# Tuning the band gap of ScGaN2 (P3m1) through the biaxial strain in the (11-20) plane

Using PBE in Quantum ESPRESSO 7.5, we seek the biaxial strain in the (11-20) plane for which the band gap of ScGaN2 (P3m1) comes to 2.038 eV, allowing a tolerance of 0.010 eV. Only the settings 0, +1, +2 and +3 % were available for the calculations, and any answer must be drawn from them.

The search opens with a run at +2 %, which gives 1.942 eV. Since the value is too low and one point gives no direction, we try 0 % next, which yields 2.069 eV. Since the target falls between the values at 0 % and +2 %, we try +1 %, which lies in between, and obtain 2.035 eV. This lies within the tolerance, so the search ends here.

Each run described in this section appears in the table below, arranged in the order in which it was made.

| strain (%) | band gap (eV) |
|---|---|
| 2 | 1.942 |
| 0 | 2.069 |
| 1 | 2.035 |